# Matching a target lattice parameter a among crystals of space group P31m that contain nitrogen

To identify which of 11 crystals of space group P31m that contain nitrogen has a lattice parameter a of 7.12 Å within 0.10 Å, we calculate the candidates one at a time with GFN1-xTB in tblite.

The following table gives the mean atomic mass of each candidate, available before the search.

| candidate | mean atomic mass (u) |
|---|---|
| AlB5N6 | 13.8 |
| B6AsN5 | 17.5 |
| B6PN5 | 13.8 |
| Al6As3P2N | 38.6 |
| B6P5N | 19.5 |
| B6As5N | 37.8 |
| B6AsP2N3 | 20.3 |
| Ga6As3P2N | 59.9 |
| ScIn5N6 | 58.6 |
| In6As3P2N | 82.5 |
| In6As5N | 89.8 |

Earlier results for crystals of space group P31m that contain nitrogen show that those with a higher mean atomic mass mostly have a larger lattice parameter a, and this trend guides the choice among the candidates.

We start with B6AsN5, whose lattice parameter a comes out at 4.69 Å. Being below the target, this points to a crystal with a higher mean atomic mass, and In6As3P2N, at 82.5 u, yields 7.14 Å. This crystal therefore matches the target of 7.12 Å, and the search stops after two runs.